The question is which pressure brings the elastic constant C33 of ScB2 (P6/mmm) to 350 GPa, within 6 GPa. Calculations with PET-OMAD-S in UPET answer it. The set of possible settings is limited to 0, 5, 10, 15 and 20 GPa.

The first run, at 20 GPa, gives 451 GPa. The first setting lay at the edge of the range. The resulting value was too high. The search could only continue in one direction. It continued with 15 GPa. The value there is 418 GPa. A straight line through the last two runs reaches the target near 4.7 GPa. The nearest available setting is 5 GPa. It gives 351 GPa. This meets the target of 350 GPa within the tolerance. The search stops after three runs.

Run log, in order of execution:

| pressure (GPa) | C33 (GPa) |
|---|---|
| 20 | 451 |
| 15 | 418 |
| 5 | 351 |